The task is to find, among 16 films with (11-20) faces, a crystal whose surface energy is 1.036 J/m² within 0.060 J/m². Each candidate is calculated in turn with PBE, using VASP 6.6.1.

Table: mean nearest-neighbour distance for each candidate, taken from earlier calculations.

<table>
<tr><th>candidate</th><th>crystal structure</th><th>film</th><th>mean nearest-neighbour distance (Å)</th></tr>
<tr><td>Cu2Pt(11-20)</td><td>CdI2 type</td><td>5.4 Å</td><td>2.5061</td></tr>
<tr><td>ScVC2(11-20)</td><td>R-3m</td><td>7.7 Å</td><td>2.0595</td></tr>
<tr><td>CoPtO2(11-20)</td><td>R-3m</td><td>5.7 Å</td><td>1.8970</td></tr>
<tr><td>ScGaIn2O6(11-20)</td><td>P-6m2</td><td>5.1 Å</td><td>1.9774</td></tr>
<tr><td>TeO3(11-20)</td><td>R-3c</td><td>10.1 Å</td><td>1.9147</td></tr>
<tr><td>In2AsP(11-20)</td><td>P3m1</td><td>8.6 Å</td><td>2.5761</td></tr>
<tr><td>ScCuS2(11-20)</td><td>P3m1</td><td>5.6 Å</td><td>2.3153</td></tr>
<tr><td>Sn2TeSe(11-20)</td><td>R-3m</td><td>4.4 Å</td><td>2.8321</td></tr>
<tr><td>SnPb4S5(11-20)</td><td>R-3m</td><td>8.4 Å</td><td>2.7244</td></tr>
<tr><td>Hg3TeSeS(11-20)</td><td>P3m1</td><td>6.7 Å</td><td>2.6319</td></tr>
<tr><td>InCuO2(11-20)</td><td>R3m</td><td>3.5 Å</td><td>1.9594</td></tr>
<tr><td>MgFeB4(11-20)</td><td>P6/mmm</td><td>9.0 Å</td><td>1.9143</td></tr>
<tr><td>Mg2ZnCdS4(11-20)</td><td>P3m1</td><td>10.1 Å</td><td>2.3969</td></tr>
<tr><td>LiNbS3(11-20)</td><td>R3c</td><td>12.6 Å</td><td>2.3361</td></tr>
<tr><td>Cd4HgS5(11-20)</td><td>R3m</td><td>6.3 Å</td><td>2.5117</td></tr>
<tr><td>CsRbICl(11-20)</td><td>R3m</td><td>7.7 Å</td><td>3.4218</td></tr>
</table>

For films with (11-20) faces, earlier results link mean nearest-neighbour distance and surface energy: where the mean nearest-neighbour distance is larger, the surface energy is mostly lower. This trend guides the choice.

For the first candidate, CsRbICl(11-20), the result is 0.157 J/m². Below the target: the next choice is SnPb4S5(11-20), with a smaller mean nearest-neighbour distance of 2.7244 Å, giving 0.211 J/m². Too low, so we move to a smaller mean nearest-neighbour distance. For ScCuS2(11-20), with 2.3153 Å, the result is 0.653 J/m². A straight line through the last two results puts the target at a mean nearest-neighbour distance of about 1.9608 Å. Of the remaining candidates, InCuO2(11-20) comes nearest, at 1.9594 Å, and gives 0.511 J/m². Against the rule of thumb, InCuO2(11-20) moved the value away from the target. The mean nearest-neighbour distance alone does not decide the outcome. Since the result falls short of the target, we turn to a smaller mean nearest-neighbour distance and take CoPtO2(11-20), with 1.8970 Å, which gives 1.531 J/m². Too high, so we move to a larger mean nearest-neighbour distance. For TeO3(11-20), with 1.9147 Å, the result is 1.003 J/m². This crystal is the one sought, and the search ends.